Dependence of the lattice parameter c of Ag5PS4I2 (Amm2) on share of I replaced by Cl

The aim is to find the share of I replaced by Cl at which the lattice parameter c of Ag5PS4I2 (Amm2) reaches 6.64 Å, within 0.03 Å. Calculations with PET-MAD-S 1.6 in UPET are used to answer this. Because the runs were restricted to 0, 25, 50, 75 and 100 %, intermediate settings are not considered here.

At 0 %, the initial calculation yields 6.70 Å. Because the opening run at the extreme end of the range already produced a value above the target, the search could move in one direction only. At 25 % the result was 6.55 Å. The target 6.64 Å falls between the results for 0 % and 25 %, which are adjacent settings. Both miss the tolerance. Closest: 0 %, at 6.70 Å. A straight line between the two results crosses the target near 10 %.